Calculations with PET-MAD-S 1.6 in UPET were run to find the strain along [110] under uniaxial stress that brought the density of InSb (zinc blende) to 5.539 g/cm³ within 0.004 g/cm³. Only the settings 0, +1.2, +2.4 and +3.6 % were available for runs.

The search started at +1.2 %, which gave 5.591 g/cm³. It was known that stretching a crystal usually lowers its density. As the current value was too high, the search moved to +2.4 %, which gave 5.563 g/cm³.

By linear estimate from the two latest runs, the target lay near +3.4 %. The next run used +3.6 % and gave 5.538 g/cm³. The search ended at +3.6 %, where 5.538 g/cm³ met the target. It required three runs in all.